# Screening crystals of space group Cm for a specified formation energy

Among 12 crystals of space group Cm, we seek a formation energy of −0.319 eV/atom, within 0.050 eV/atom. Each trial is one SevenNet-l3i5 calculation in SevenNet. From earlier calculations, the candidates have the following values of volume per atom.

```
candidate,volume per atom (Å³)
CuAgGeTe3,29.891
AlGa6As5P2,22.788
AlGaIn3N5,14.000
ScAl3N4,11.536
In2SiGeO7,12.909
In7SbAs2P4,28.646
Sc2AlGaN4,10.487
Ge2Bi2Te4S,33.554
CoRu3Mo2,14.142
AlGa2InSbAs3,26.519
W2MoC3,10.562
Sc2AlGaIn2N6,13.779
```

Earlier results for crystals of space group Cm show volume per atom and formation energy mostly rising together: a larger volume per atom, a higher formation energy. The next candidate is chosen accordingly.

1. First, CoRu3Mo2. Its formation energy comes out as 0.023 eV/atom.
2. To bring the value down, we choose a smaller volume per atom. Sc2AlGaN4 has 10.487 Å³ and gives −1.238 eV/atom.
3. A linear estimate places the target at about 13.151 Å³ in volume per atom. Of the remaining crystals, In2SiGeO7 (12.909 Å³) is nearest. Result: −1.936 eV/atom.
4. The value for In2SiGeO7 is further off than before, against the rule of thumb. Volume per atom is not all that matters, and the search continues. Since the value is too low, AlGaIn3N5 follows, its volume per atom being larger at 14.000 Å³. It yields −0.307 eV/atom.

This crystal meets the tolerance and ends the search.